## Control of the minimum direct gap of CdCuAgSiTe4 (I-4) by biaxial strain in the (001) plane

We searched for the biaxial strain in the (001) plane at which the minimum direct gap of CdCuAgSiTe4 (I-4) equals 0.284 eV to within 0.007 eV. All runs used PBEsol as implemented in VASP 6.6.1. Runs can be performed at -0.8, 0, +0.8 and +1.6 %, and at no other setting.

The initial run at +1.6 % resulted in 0.155 eV.

Starting at the limit of the range, the first run gave too low a value. The remaining settings all lie on one side of it. Of these, +0.8 % comes next. Its run gives 0.230 eV.

From the last two runs, a linear estimate puts the target at about +0.22 %. The run at the nearest setting, 0 %, yielded 0.265 eV.

A linear estimate from the last two runs places the target near −0.43 %. We used the nearest available setting, −0.8 %, and obtained 0.287 eV.

This lies within the tolerance of the target value. No further runs are needed.